**Search of crystals of space group I4mm for a given Fermi velocity**

Which of 13 crystals of space group I4mm has a Fermi velocity of 4.53 ×10⁵ m/s, within 0.08 ×10⁵ m/s? The Fermi velocity is calculated with PBEsol in FLEUR, one candidate at a time. The table gives the mean atomic mass, already known, for every candidate.

| candidate | mean atomic mass (u) |
|---|---|
| NiMoGe | 75.76 |
| VWGe | 102.47 |
| TaWGe | 145.81 |
| NbVMo | 79.93 |
| AlCuRu | 63.87 |
| CuAgRu | 90.83 |
| NiCuRu | 74.44 |
| AlFeMo | 59.59 |
| AlWMo | 102.26 |
| PtMoGe | 121.22 |
| TiAlIr | 89.02 |
| TaNbMo | 123.27 |
| TiWGe | 101.45 |

The choice is guided by earlier results for crystals of space group I4mm: where the mean atomic mass is higher, the Fermi velocity is mostly higher as well.

1. TiWGe comes first and gives 3.44 ×10⁵ m/s.
2. Too low. Next is TaNbMo, whose mean atomic mass is higher at 123.27 u, giving 5.29 ×10⁵ m/s.
3. A straight line through the last two results puts the target at a mean atomic mass of about 114.31 u. Of those left, PtMoGe comes nearest (121.22 u) and gives 4.52 ×10⁵ m/s.

This crystal meets the target 4.53 ×10⁵ m/s within the tolerance and ends the search after three runs.